The task is to find which of 8 crystals of space group Pnma that contain silicon has a Grüneisen parameter of 1.80, within 0.03. We calculate the Grüneisen parameter one candidate at a time with PBEsol in Quantum ESPRESSO 7.5. The table below lists the bulk modulus of each candidate from earlier calculations.

```
candidate,bulk modulus (GPa)
Ba2Si,25.7
LaSi,74.0
Sr2Si,30.8
ZrPdSi,177.3
TiSi,156.2
ZrPtSi,200.8
PtSi,197.8
Ca2Si,38.2
```

Among crystals of space group Pnma that contain silicon, those with a higher bulk modulus mostly have a larger Grüneisen parameter, according to earlier results. We use this to choose the next candidate. The search begins with LaSi. Its Grüneisen parameter comes out at 1.19. That is too low, so the next candidate has a higher bulk modulus: PtSi, at 197.8 GPa. It gives 1.99. From the last two results, a linear estimate gives a bulk modulus of about 168.4 GPa. The closest candidate left is ZrPdSi (177.3 GPa), which gives 1.79. The result lies within the tolerance, so this is the crystal we look for, found after three runs.